Searching crystals that contain bismuth for a chosen elastic constant C33

There are 14 crystals that contain bismuth to choose from. We want one whose elastic constant C33 is 104.48 GPa, to within 7.00 GPa. The elastic constant C33 is calculated for each candidate in turn, with MACE at the MACE-MPA-0 level. Earlier calculations cover the formation energy of each candidate. The values are collected in this table.

| candidate | formation energy (eV/atom) |
|---|---|
| InAg5BiO6 (P312) | −0.7476 |
| Mg4PbBi2P2 (P4/mmm) | −0.2046 |
| CaAg4Bi2 (R-3m) | −0.1816 |
| AlBiSbAs (R3m) | 0.1219 |
| Al4Bi3AsO12 (R3m) | −2.2013 |
| MgTiBi2O6 (R-3) | −2.2102 |
| NiPdBi2 (P-3m1) | −0.1825 |
| Th2BiIO2 (P4mm) | −2.4192 |
| Al4BiSbAs2 (R3m) | −0.2127 |
| LaCu2BiSe2O2 (P4mm) | −1.3856 |
| Ga2InBiO6 (P-3m1) | −1.7329 |
| Sr2AlBiO6 (P4/mmm) | −2.3183 |
| BaMg2Bi2 (P-3m1) | −0.6137 |
| LaIn2BiO6 (P-3m1) | −2.0932 |

The choice is guided by earlier results for crystals that contain bismuth. They show that a higher formation energy mostly comes with a lower elastic constant C33.

We start with Sr2AlBiO6. The result is 252.59 GPa. Too high. We move to a higher formation energy and try Al4BiSbAs2 (−0.2127 eV/atom). The result is 103.77 GPa. The result is close enough to the target. So this crystal is the one we wanted.